**Tuning the band gap of AlGaO3 (R3c) by biaxial strain in the (0001) plane**

At which biaxial strain in the (0001) plane does the band gap of AlGaO3 (R3c) come to 4.043 eV? The answer is found by calculations with PBE in Quantum ESPRESSO 7.5. A deviation of up to 0.020 eV is accepted. The available settings are limited to -3, -2, -1 and 0 %.

The first run is at 0 %. It gives 3.639 eV.

With -1 %, the second run gives 3.785 eV. It is chosen because the first run, made at the end of the range, gave a value that is too low. Only one side of the range was left to search.

A linear estimate from the last two runs puts the target near -2.8 %. The closest setting that can be used is -3 %. It gives 4.033 eV.

The result is close enough to the target. The search finishes after three runs.